## The band gap of MgCd2Se3 (P3m1) as a function of strain along [1-100] under uniaxial stress

For MgCd2Se3 (P3m1), the strain along [1-100] under uniaxial stress is sought at which the band gap equals 1.03 eV to within 0.01 eV. The calculations employ PBE and were run in VASP. Prior to these calculations, the crystal structures had been relaxed with PBEsol. It should be noted that results can be obtained only at 0, +1.5, +3 and +4.5 %.

The initial run was made at 0 % and produced 1.08 eV.

The first run used the setting at one end of the range, and its value came out too high. That leaves only the settings on one side, so +1.5 % is tried next. It gives 1.03 eV. The tolerance is met, and the search is accordingly closed.